The target is a mean nearest-neighbour distance of 2.117 Å for Y2Hf2O7 (Fd-3m), within 0.002 Å. The setting to vary is the biaxial strain in the (001) plane. Each run uses MACE-MPA-0+D3(BJ) in MACE 0.3.16. The available settings are -3, -2, -1 and 0 %, and no others.

The calculation at 0 % comes first. It gives 2.122 Å. The value so far is too high. We know that stretching a crystal usually moves its atoms apart. So the next setting is -2 %. It gives 2.107 Å.

The last two runs give a straight line. It reaches the target at about -0.7 %. We run at -1 %, the nearest setting, and get 2.114 Å. The results for -1 % and 0 % bracket 2.117 Å. Both miss the tolerance. We report -1 % as the closest, with 2.114 Å. A straight line through the two results gives about -0.6 % for the target.

The table gives every run from above, in the order of calculation.

| strain (%) | mean nearest-neighbour distance (Å) |
|---|---|
| 0 | 2.122 |
| -2 | 2.107 |
| -1 | 2.114 |